At which biaxial strain in its plane does HfS2 (single layer) reach a film height of 2.80 Å, within 0.01 Å? We answer that by running PBEsol calculations in SIESTA. We can only run it at -1.5, 0, +1.5 and +3 %, so those are the settings to pick from.

Starting at 0 %, we get 2.90 Å. We're over the target. To see which way things go, we try +1.5 %, and that gives 2.85 Å. The linear estimate from the last two runs puts the target at about +3.0 %. At +3 %, the nearest option, we get 2.80 Å. This is close enough to 2.80 Å, within the tolerance, so the search is done after three runs.